Calculations with PET-OMat-S, carried out in UPET for one candidate after another, are used to find which of 9 crystals that contain titanium has a density of 6.056 g/cm³ within 0.200 g/cm³. Already available for all candidates is the mean atomic mass, listed in the following table.

```
candidate	structure	mean atomic mass (u)
Hf2Ti2CrN5	I4mm	57
TiAlB4	Pmmm	20
HfTiPb2O6	R3m	74
TiNbN	P3m1	52
Ti2Ta2Si3Ge	Pm	77
TiFe6Si6	P6/mmm	42
TiZnCu2Se2S2	C2	58
TiTaCo2Ru2	Imm2	91
TiCrS2	P-3m1	41
```

Within crystals that contain titanium, earlier results show the density mostly rising as the mean atomic mass does, so that a higher mean atomic mass points to a higher density. This guides the selection.

Calculated first, TiTaCo2Ru2 has a density of 10.901 g/cm³. Above the target as it is, this result calls for a crystal with a lower mean atomic mass. The choice falls on TiFe6Si6, with 42 u, which gives 5.848 g/cm³. Since the value falls short of the target, the search moves to TiNbN, whose mean atomic mass of 52 u is higher. Its result is 6.505 g/cm³. In this case the search yields no crystal that meets the requirement. According to the calculations and the rule that directed the choice of candidates, the mean atomic mass sought lies between 42 u and 52 u. None of the untried crystals has a value there. The closest of the results, 5.848 g/cm³, was obtained for TiFe6Si6 in the course of three runs.